This search aims to find the strain along a shortest lattice vector under uniaxial stress at which WMoTe4 (single layer) attains a density of states at the Fermi level of 0.237 states/eV per atom, to within 0.004 states/eV per atom, using PBEsol calculations in GPAW. Because the runs could be performed only at -2, -1, 0, +1 and +2 %, the search for the wanted value is restricted to these settings.

At −1 %, the initial run gives 0.229 states/eV per atom. This is too low, and a single run does not show which way to go, so a second run is made at 0 %. It gives 0.195 states/eV per atom. Since the last change took the result further from the target, we try −2 % on the other side and obtain 0.251 states/eV per atom. The search ended without a match. The target of 0.237 states/eV per atom lies between the results for −2 % and −1 %, which are adjacent among the available settings, yet both miss it by more than the tolerance. The nearest result is 0.229 states/eV per atom, for −1 %, and linear interpolation places the target at about −1.4 %.